Screening crystals that contain niobium for a target value of formation energy

Among 13 crystals that contain niobium, we look for one whose formation energy comes to −0.70 eV/atom within 0.06 eV/atom, calculating the formation energy with LDA in VASP for one candidate after another.

Previous calculations have already established the mean nearest-neighbour distance of the candidates, and these values are listed here.

<table>
<tr><th>candidate</th><th>structure</th><th>mean nearest-neighbour distance (Å)</th></tr>
<tr><td>TiNbAl6</td><td>C2/m</td><td>2.67</td></tr>
<tr><td>NbCu2BrN2</td><td>P-6m2</td><td>2.10</td></tr>
<tr><td>Nb2Al3Pt</td><td>P6_3/mmc</td><td>2.59</td></tr>
<tr><td>ZrNbSi2</td><td>Pmmm</td><td>2.64</td></tr>
<tr><td>TaNbW2Mo2</td><td>Aem2</td><td>2.70</td></tr>
<tr><td>TiNbMn4</td><td>P6_3mc</td><td>2.44</td></tr>
<tr><td>Nb6C5</td><td>C2/m</td><td>2.13</td></tr>
<tr><td>NbSeO</td><td>P6_3mc</td><td>2.24</td></tr>
<tr><td>ZrNbGe2O6</td><td>P4/mmm</td><td>2.14</td></tr>
<tr><td>Ta3NbPt2</td><td>Pmc2_1</td><td>2.66</td></tr>
<tr><td>ZrTaNb2W2</td><td>Pmma</td><td>2.80</td></tr>
<tr><td>Ti2Nb2C3N</td><td>I4/mmm</td><td>2.15</td></tr>
<tr><td>NbAuN2</td><td>R-3m</td><td>2.03</td></tr>
</table>

The candidates are chosen with a rule drawn from earlier results for crystals that contain niobium, in which those with a larger mean nearest-neighbour distance have mostly shown a higher formation energy.

We begin with Ti2Nb2C3N, for which the calculation gives −1.09 eV/atom. Since the result falls short of the target, we turn to a larger mean nearest-neighbour distance and take NbSeO, with 2.24 Å, which gives −1.69 eV/atom. With NbSeO the result moves away from the target rather than towards it. The mean nearest-neighbour distance is thus not all that matters, though it still guides the further search. To raise the result, a crystal with a larger mean nearest-neighbour distance is chosen, namely TiNbAl6 at 2.67 Å, and it yields −0.43 eV/atom. Joining the last two results by a straight line suggests a mean nearest-neighbour distance of about 2.58 Å for the target. Among the crystals not yet calculated, Nb2Al3Pt, with 2.59 Å, lies nearest, and its result is −0.70 eV/atom. This is the crystal that was sought, and the search ends here.